# MgGeN2 (R-3m): matching a target maximum zone-centre phonon frequency without LO shift by varying the strain along [0001] under uniaxial stress

The task was to set the strain along [0001] under uniaxial stress so that MgGeN2 (R-3m) had a maximum zone-centre phonon frequency without LO shift of 640.9 cm⁻¹, within 1.0 cm⁻¹. Calculations with PBE in VASP 6.6.1 answered it. We could run the calculations at -1.6, -0.8, 0, +0.8 and +1.6 % and at no other settings.

At −1.6 %, the first run gave 661.7 cm⁻¹.
The first run had used the setting at one end of the range. Its result was too high. Only settings on one side were left. The next was 0 %. It gave 651.8 cm⁻¹.
The linear estimate from the last two runs was about +1.76 %. The nearest setting we could use was +1.6 %. There the value was 641.0 cm⁻¹.
This was within the tolerance. The search stopped.